### Target volume per atom for ZnTe (zinc blende): search over strain along [110] under uniaxial stress

The search looks for the strain along [110] under uniaxial stress that brings the volume per atom of ZnTe (zinc blende) to 28.36 Å³ within 0.03 Å³, using PBE+D3(BJ) calculations in Quantum ESPRESSO. The available settings are -1.5, 0, +1.5 and +3 %. Runs at other settings are not possible.

Starting at 0 %, the result is 28.18 Å³.

So far the value is too low. Given that stretching a crystal usually gives it more volume, +1.5 % is run next and produces 28.35 Å³. The tolerance is met, which completes the search after two runs.